Here is our question. At which biaxial strain in the (010) plane does the volume per atom of Cd4SiGeO8 (P2/m) reach 11.36 Å³, within 0.02 Å³? We answer it with r2SCAN calculations in VASP. Only the following settings can be chosen for a run: 0, +0.8, +1.6 and +2.4 %.

Our starting point is +1.6 %. There the calculation gives 11.48 Å³. The current value is too high. Here the physics helps, since stretching a crystal usually gives it more volume. The next setting is therefore 0 %. It gives 11.24 Å³.

From the last two runs, a linear estimate gives about +0.80 %. The nearest available setting is +0.8 %. It yields 11.36 Å³. We have hit the target within the tolerance. The search is over.